### Searching crystals of space group P3m1 for a target band gap

Which of 11 crystals of space group P3m1 has a band gap of 2.255 eV, within 0.100 eV? Band gap is calculated one candidate at a time with r2SCAN+rVV10 in VASP. All structures had been relaxed with r2SCAN before these calculations. Mean atomic mass is known for all candidates and listed here:

| candidate | mean atomic mass (u) |
|---|---|
| AlGa7N8 | 39 |
| Si2GePbO8 | 39 |
| Ga2PN | 46 |
| ZrHfTiSe6 | 88 |
| ZrHfTiO6 | 46 |
| Hf3Ta3C4 | 113 |
| HfTa3Al2C2 | 100 |
| BeSiN2 | 16 |
| SiC | 20 |
| CdPbSeS | 108 |
| Hf3TiAl2C2 | 83 |

In earlier results for crystals of space group P3m1, the band gap is mostly smaller when the mean atomic mass is higher. This is used to pick candidates. Beginning with BeSiN2, the result is 3.420 eV. To bring the result down, Ga2PN was tried, having a higher mean atomic mass of 46 u. It gives 0.000 eV. By a straight line through the last two points, the target lies near 26 u in mean atomic mass. SiC (20 u) is nearest and gives 2.318 eV. It is within tolerance, so this is the crystal sought.